We want the strain along [110] under uniaxial stress at which InN (zinc blende) has a volume per atom of 15.67 Å³, to within 0.01 Å³, and we find it with PBEsol calculations in VASP. Results can be obtained for -1.5, 0, +1.5 and +3 % and nothing in between.

The search opens at -1.5 %, with a result of 15.43 Å³. The value so far is too low. Since stretching a crystal usually gives it more volume, the next setting to try is 0 %, which gives 15.52 Å³. The last two runs, joined by a straight line, reach the target at roughly +2.5 %. So the next run is at +3 %, the nearest setting available, giving 15.67 Å³. This meets the target of 15.67 Å³ within the tolerance, so no further runs are needed. In all, the search took three runs.